The question is at which biaxial strain in the (100) plane the minimum direct gap of AlInCu2O4 (P2/m) reaches 1.21 eV, within 0.01 eV. Calculations with PBEsol in VASP 6.6.1 answer it. Each run must use one of the settings -1, -0.5, 0, +0.5 and +1 %.

The first run, at 0 %, gives 1.16 eV. This falls short of the target. A second setting is tried to see the trend. At +0.5 % the result is 1.13 eV.

Drawing a straight line through the last two results gives about -0.83 %. The closest setting available is -1 %. It yields 1.21 eV. This value counts as a match for the target of 1.21 eV. The search ends here.